Calculations with PBEsol in CP2K, done for one candidate at a time, are used to find which of 10 crystals that contain caesium has a volume per atom of 19.9 Å³, within 1.0 Å³. Below, each candidate appears with its known mean atomic mass.

```
candidate    structure  mean atomic mass (u)
CsRbAg2F6         I422                    55
Cs4CdAsP           R3m                   107
CsSnBrCl2       P4/mmm                    80
Cs2Tl2BrCl5       I4mm                    93
CsScTeSe          Pmm2                    96
CsAuTe            Pmma                   152
CsNaI2           P-3m1                   102
CsLuS2        P6_3/mmc                    93
CsIO3              R3m                    62
Cs2O              Pnnm                    94
```

Guiding the choice is a trend seen in earlier results for crystals that contain caesium: a higher mean atomic mass mostly goes with a larger volume per atom.

For CsRbAg2F6, the first candidate, the result is 16.9 Å³. The next candidate, CsIO3, has a higher mean atomic mass (62 u), as the last result was too low. It gives 19.9 Å³. This is the crystal that was looked for, and the search ends here.